Objective: find the biaxial strain in the (100) plane at which the strain normal to the plane of SiSe2 (Ibam) reaches 0.5 % within 0.1 %. Each run is a PBE+D3(BJ) calculation in ABINIT 10.8.3. Runs are available only at the following settings: -1.5, -0.75, +0.75 and +1.5 %.

First run: setting -1.5 %, result 0.9 %. The current result is too high. It is known that a crystal that is stretched in a plane usually gets thinner across it. Accordingly, +0.75 % is chosen next. Result: -0.4 %. From a linear estimate the target lies at about -0.81 %. At -0.75 %, the nearest available setting, the value is 0.5 %. The search is terminated: the tolerance is satisfied after three runs.